**Which of the films that contain germanium reaches a target ionisation energy**

Among 10 films that contain germanium, we look for a crystal whose ionisation energy equals 9.5 eV within 0.1 eV. Each candidate is calculated in turn with PBE0@PBE in GPAW 26.7.0. A relaxation with LDA provides the crystal structures used here. For each candidate, the band gap is known from earlier calculations and appears in the table below.

| candidate | crystal structure | film | band gap (eV) |
|---|---|---|---|
| GeSe2(010) | Fdd2 | 9.7 Å | 3.11 |
| GeO2(101) | – | 7 Å, O at the surface | 3.55 |
| SiGeO4(001) | P-42_1m | 11.1 Å | 3.77 |
| Si3Ge(11-20) | P3m1 | 7.7 Å, H-capped | 2.94 |
| Ge3S2O4(101) | – | 7 Å, S at the surface | 2.63 |
| ZnGeAs2(110) | I-42d | 7.9 Å | 1.59 |
| Si2GeN4(010) | P2_1/m | 4.4 Å | 2.68 |
| Ge3Se2O4(101) | – | 7 Å, Se at the surface | 2.01 |
| HfGeO4(100) | Cmmm | 12.9 Å | 3.84 |
| Ge3N4(0001) | P6_3/m | 4.6 Å | 2.35 |

For films that contain germanium, earlier results link a larger band gap to a higher ionisation energy in most cases, which directs the search.

The search begins with GeO2(101), which yields 9.3 eV. Being below the target, this points to a crystal with a larger band gap, and SiGeO4(001), at 3.77 eV, yields 8.1 eV. The calculation for SiGeO4(001) runs against the rule of thumb and moves away from the target, so factors besides band gap play a role. We continue. Since the result is too low, the next candidate has a larger band gap. For HfGeO4(100) (3.84 eV), we obtain 9.6 eV. This crystal therefore matches the target of 9.5 eV, and the search stops after three runs.